Search for the biaxial strain in the (001) plane that brings the minimum direct gap of BiSbS3 (C2) to 1.12 eV, within 0.01 eV, using PBEsol calculations in VASP. The available settings are 0, +1, +2 and +3 %. No runs are possible between or beyond them.

Starting at +3 % gives 1.27 eV. An end setting was used first and its value is too high. Only one side is left to search, and +1 % comes next, with 1.19 eV. A straight line through the last two runs reaches the target at about -0.7 %. Nearest available setting is 0 %, which gives 1.12 eV. Inside the tolerance, so search finished. Total: three runs.